We have 10 crystals that contain platinum. We want one whose Fermi velocity is 4.121 ×10⁵ m/s, give or take 0.100 ×10⁵ m/s. Candidates are calculated one by one with rSCAN in GPAW. The calculations used structures already relaxed with a different method, r2SCAN. We start from the mean atomic mass, which is known for all candidates:

| candidate | mean atomic mass (u) |
|---|---|
| ZrTaZnPt (P4mm) | 133.2 |
| PdPt3 (Cmmm) | 172.9 |
| PtGe2 (P6/mmm) | 113.4 |
| AlPt (CsCl type) | 111.0 |
| NbPt (CsCl type) | 144.0 |
| CuPt3 (Cmmm) | 162.2 |
| NbPt (Pmma) | 144.0 |
| HfTaZnPt (P4mm) | 155.0 |
| Pt3Rh (Cmmm) | 172.0 |
| Pt3Ru (Cu3Au type) | 171.6 |

We use a rule from earlier results for crystals that contain platinum. A higher mean atomic mass usually comes with a lower Fermi velocity. This guides the choice.

First up is NbPt (CsCl type), with a result of 4.521 ×10⁵ m/s. Too high. The next candidate should have a higher mean atomic mass. We take HfTaZnPt (155.0 u), which gives 4.088 ×10⁵ m/s. This crystal meets the target of 4.121 ×10⁵ m/s. The search is complete.